### Selecting from crystals that contain arsenic by transverse speed of sound

We search 8 crystals that contain arsenic for a transverse speed of sound of 2.08 km/s, within 0.06 km/s, with one PBE calculation in CP2K per candidate.

The known mean atomic mass of the candidates is as follows:

\begin{tabular}{lrr}
\hline
candidate & structure & mean atomic mass (u) \\
\hline
GaIn2AsN2 & Imm2 & 67.05 \\
Al4AsP3 & P-43m & 34.47 \\
FeAs2 & Pnnm & 68.56 \\
Al2In2Sb3As & Cmm2 & 90.48 \\
Al4Sb3As & R3m & 68.52 \\
CdAs2O6 & P-31m & 39.81 \\
GaIn2As2P & Imm2 & 80.03 \\
CdSnAs2 & I-42d & 95.24 \\
\hline
\end{tabular}

Among crystals that contain arsenic, a higher mean atomic mass has mostly gone with a lower transverse speed of sound in earlier results. The choice is guided by this. Al4AsP3 comes first and gives 4.17 km/s. Too high. The next candidate has a higher mean atomic mass: CdSnAs2, at 95.24 u, gives 2.04 km/s. The search therefore ends here, with this crystal as the one sought.